Finding the strain along [100] under uniaxial stress at which Li2ZnSeO (P4/mmm) reaches a target volume per atom

We want the strain along [100] under uniaxial stress at which Li2ZnSeO (P4/mmm) has a volume per atom of 13.045 Å³, give or take 0.010 Å³. To find it we run PBE calculations with the unnamed plane-wave code. We're limited here, because the only settings available for a run are -1.2, 0, +1.2 and +2.4 %.

We start at -1.2 %, which gives 12.790 Å³. The value so far is too low, and since stretching a crystal usually gives it more volume, the next setting to try is 0 %, which gives 12.871 Å³. The linear estimate from the last two runs is about +2.6 %. We take +2.4 %, as close as we can get, which gives 13.038 Å³. That is close enough, and with three runs made the search is finished.